### Finding the biaxial strain in the (0001) plane that gives Sn2TeSe2S (P3m1) a chosen mean nearest-neighbour distance

Target: a mean nearest-neighbour distance of 2.749 Å for Sn2TeSe2S (P3m1), within 0.002 Å. The setting to vary is the biaxial strain in the (0001) plane. All runs use PBE+D3(BJ) in VASP. The search is limited to -1, 0, +1 and +2 %. Runs cannot be made at any other setting.

First run: at 0 %, the value is 2.739 Å. The value so far is too low. It is known that stretching a crystal usually moves its atoms apart. The next setting is therefore +1 %. It gives 2.750 Å. This lies within the tolerance. The search took two runs. By interpolation, the setting for exactly 2.749 Å is about +0.91 %.